### Band gap of crystals of space group Cm: selection of a candidate

Which of 10 crystals of space group Cm has a band gap of 1.0 eV, within 0.1 eV? Candidates are calculated one at a time with optB88-vdW in CP2K 2026.2. The geometries were taken from earlier relaxations with r2SCAN.

The following table gives the known mean atomic mass of every candidate.

```
candidate,mean atomic mass (u)
NbW3Si7Ge,76.1
AlIn3Sb4,107.3
ScGaIn4N6,54.8
AlGaIn4N6,53.3
Ta5NbC3,114.9
Al3InN4,31.5
TaW3Si7Ge,83.5
Al5GaP6,32.5
VW3Si7Ge,72.6
Al5GaAs6,54.5
```

For crystals of space group Cm, earlier results indicate that the band gap is mostly smaller when the mean atomic mass is higher. This rule guided the next choice. The search begins with Al3InN4, which gives 2.4 eV. The value exceeds the target. Next is VW3Si7Ge, whose mean atomic mass is higher, at 72.6 u. The result is 0.0 eV. From the last two results, a linear estimate gives roughly 55.5 u for the mean atomic mass. The candidate left that comes nearest is ScGaIn4N6 (54.8 u). It gives 0.9 eV. This is the crystal being searched for, and the search ends after three runs.